### Finding the pressure that gives Ti2SiGe (Pmmm) its wanted lattice parameter c

Calculations with PBE in VASP 6.6.1 tell us at which pressure the lattice parameter c of Ti2SiGe (Pmmm) equals 4.241 Å within 0.010 Å. Only the settings 0, 5, 10 and 15 GPa are available for a run, and the search stays within them.

We start at 0 GPa and obtain 4.443 Å.

At this point the value is too high. The next run uses 10 GPa, because pressure usually shortens the lattice parameters, and it gives 4.248 Å. This meets the target of 4.241 Å within the tolerance, after two runs in total.